This search looks for the biaxial strain in the (111) plane at which the electronic permittivity of SrTe (rock salt) equals 6.336 within 0.010. Each run is a PBEsol calculation in the unnamed code. The available settings are -3.6, -2.4, -1.2 and 0 %. I cannot run the calculation at any other value.

The run at 0 % comes first and gives 6.206. Run one was made at the extreme setting and fell short of the target. With the remaining settings all on one side, −1.2 % came next. Its result was 6.264.

From the last two runs, a linear estimate gives roughly −2.7 %. I use −2.4 %, as close as the settings allow, and get 6.337. With that, the target is met and no further runs are needed.